### Strain along [11-20] under uniaxial stress as a control on the minimum direct gap of Zn3Be2SeS4 (R3m)

The task was to find the strain along [11-20] under uniaxial stress that brought the minimum direct gap of Zn3Be2SeS4 (R3m) to 2.602 eV, within 0.005 eV. Calculations were done with PBEsol in VASP 6.6.1. The available runs covered 0, +0.8, +1.6 and +2.4 % and no other settings.

A first run at 0 % gave 2.708 eV. Because the first run, at an extreme setting, already gave a value that was too high, the search could only move in one direction. +0.8 % came next and gave 2.674 eV.

Following a straight line through the previous two runs to about +2.49 %, we ran at the nearest setting, +2.4 %, and obtained 2.603 eV. This was within the tolerance, and the search ended after three runs.